# Screening crystals of space group P3m1 by their effective hole mass

We wish to identify which of 9 crystals of space group P3m1 comes within 0.070 mₑ of an effective hole mass of 0.349 mₑ. Each candidate is calculated separately in VASP with r2SCAN.

The following table gives the band gap for every candidate. These values were obtained in earlier calculations.

```
candidate  band gap (eV)
LaYIn2O6           1.984
CaGaSiH            0.505
Ba3AsPS8           1.734
ScAlB2N4           2.273
B3P2N              1.109
MgCdHgS3           1.138
YSc3In4N8          1.326
In2BN3             0.513
BaTiS3             0.905
```

Among crystals of space group P3m1, a larger band gap has mostly gone together with a larger effective hole mass in earlier results. This helps us decide which candidate to try next.

For the first run we choose MgCdHgS3, and obtain 0.425 mₑ.

Because this is too high, the next run is for B3P2N, a crystal with a smaller band gap (1.109 eV). It yields 0.301 mₑ.

With this result we have found the crystal we were looking for, and no further candidates need to be examined.